## Share of Sc replaced by Y needed for a chosen density in CuScO2 (R-3m)

Question: at which share of Sc replaced by Y does the density of CuScO2 (R-3m) reach 5.003 g/cm³, within 0.020 g/cm³? We answer this with r2SCAN calculations in the unnamed code. Runs are only possible at 0, 33.3, 66.7 and 100 %.

We start at 66.7 %. The result is 4.893 g/cm³.

The value is below the target. To find the direction, a second run is made at 33.3 %. The result is 4.757 g/cm³.

A straight line through the last two points hits the target near 94 %. Running at 100 %, the closest setting, gives 5.001 g/cm³.

This value is close enough to the target of 5.003 g/cm³. The search took three runs.